### Locating a required refractive index among crystals of two elements

Exercise: which of 10 crystals of two elements has a refractive index of 2.396, within 0.040? The refractive index is calculated with PBEsol in Quantum ESPRESSO 7.5, one candidate at a time. Structures: relaxed with PBE before the calculations reported here.

Below, band gap for each candidate, taken from earlier calculations.

| candidate | band gap (eV) |
|---|---|
| MgTe (zinc blende) | 2.22 |
| ScN (zinc blende) | 2.36 |
| SnO2 (I4_1/amd) | 1.21 |
| KCl (rock salt) | 4.90 |
| Li2S (antifluorite) | 3.22 |
| TiO2 (I4_1/amd) | 2.07 |
| MgSe (zinc blende) | 2.40 |
| SiO2 (P3_121) | 5.60 |
| AlN (wurtzite) | 3.96 |
| BeF2 (P3_121) | 8.22 |

Earlier results for crystals of two elements show that a larger band gap mostly goes with a lower refractive index. This guides the choice.

1. First, TiO2. Its refractive index comes out as 2.594.
2. Since the value is too high, Li2S follows, its band gap being larger at 3.22 eV. It yields 1.987.
3. By a straight line through the last two points, the target needs a band gap near 2.45 eV. MgSe, with 2.40 eV, is closest among the rest and yields 2.187.
4. To bring the value up, we choose a smaller band gap. MgTe has 2.22 eV and gives 2.374.

This is the one looked for. It agrees with 2.396 within the tolerance.